### Finding the pressure that gives GaCuCl4 (Cmmm) a chosen minimum direct gap

We look for the pressure that brings the minimum direct gap of GaCuCl4 (Cmmm) to 0.40 eV, with a tolerance of 0.02 eV, using PBEsol calculations in VASP 6.6.1. The set of available settings is limited to 0, 2, 4, 6 and 8 GPa.

A first run at 6 GPa yields 0.43 eV. Since the value is too high and one run cannot indicate the direction, we try 2 GPa next. This gives 0.26 eV. With the target bracketed by the runs at 2 GPa and 6 GPa, the next choice is 4 GPa. This gives 0.35 eV. Although 0.40 eV falls between the results for 4 GPa and 6 GPa, neither is close enough, and there is no setting between them to try. We therefore report 6 GPa, at 0.43 eV, as the closest. Interpolating linearly between the two suggests the target would be reached at about 5.3 GPa.